**Films that contain strontium: selection by work function**

Which of 10 films that contain strontium has a work function of 2.0 eV, within 0.1 eV? Candidates are run in turn with revPBE in SIESTA. Starting point: mean nearest-neighbour distance per candidate, from earlier calculations.

| candidate | crystal structure | film | mean nearest-neighbour distance (Å) |
|---|---|---|---|
| NaSr2La3(11-20) | – | 12 Å, Na at the surface | 3.5915 |
| BaSrIrO4(001) | – | 13 Å, Sr at the surface | 2.2279 |
| Ba3SrCa(100) | – | 11 Å, Ca at the surface | 4.0413 |
| Ba3SrLa(100) | – | 11 Å, La at the surface | 3.9948 |
| Ba4Sr(100) | – | 11 Å, Ba at the surface | 4.1266 |
| CsBa3Sr(100) | – | 11 Å, Cs at the surface | 4.1952 |
| SrLa(11-20) | – | 12 Å, Sr at the surface | 3.7900 |
| BaSr2La3(11-20) | – | 12 Å, Ba at the surface | 3.7876 |
| Sr2VO4(001) | I4/mmm | 19.2 Å | 2.1395 |
| Sr2CaLa3(11-20) | – | 12 Å, Ca at the surface | 3.7426 |

The choice of candidates follows a trend seen earlier for films that contain strontium. Where the mean nearest-neighbour distance is larger, the work function is mostly smaller.

Run 1: SrLa(11-20), 1.2 eV. Too low. Moving to a smaller mean nearest-neighbour distance, BaSrIrO4(001) (2.2279 Å) is calculated and yields 2.0 eV. The search ends with BaSrIrO4(001), which gives 2.0 eV. Two runs were needed.